Matching a required Fermi velocity within crystals that contain platinum

Which of 12 crystals that contain platinum has a Fermi velocity of 8.725 ×10⁵ m/s within 0.300 ×10⁵ m/s? Candidates are calculated one at a time with WC in Elk 10.4.9. The crystal structures were relaxed beforehand with a different method, r2SCAN.

The candidates and their known mean atomic mass values are as follows.

```
candidate             mean atomic mass (u)
AgPt (R-3m)                         151.48
Pt3Ge (Cu3Au type)                  164.47
AuPt (R-3m)                         196.03
TaPt (P4/mmm)                       188.01
Pt3Re (I4/mmm)                      192.86
ScInPt2 (Heusler)                   137.48
Ga2Pt (antifluorite)                111.51
Pt3Mo (I4/mmm)                      170.30
ScGaPt2 (Heusler)                   126.21
In2Pt (antifluorite)                141.57
Pt3Sn (Cu3Au type)                  175.99
Pt3W (I4/mmm)                       192.27
```

Earlier results for crystals that contain platinum show that a higher mean atomic mass mostly goes with a lower Fermi velocity. This guides the choice among crystals that contain platinum.

The search starts with Pt3Ge, which gives 3.191 ×10⁵ m/s.

The result is below the target, so the next candidate has a lower mean atomic mass: Ga2Pt, at 111.51 u. It gives 10.330 ×10⁵ m/s.

From a straight line through the two latest results, the target corresponds to a mean atomic mass of about 123.42 u. The next candidate is ScGaPt2, at 126.21 u, with a result of 7.008 ×10⁵ m/s.

After three runs, the search ends with no crystal found. On the evidence and the guiding rule, the required mean atomic mass lies between 111.51 u and 126.21 u, and no remaining candidate has a mean atomic mass in that range. The nearest value obtained was that of Ga2Pt, 10.330 ×10⁵ m/s.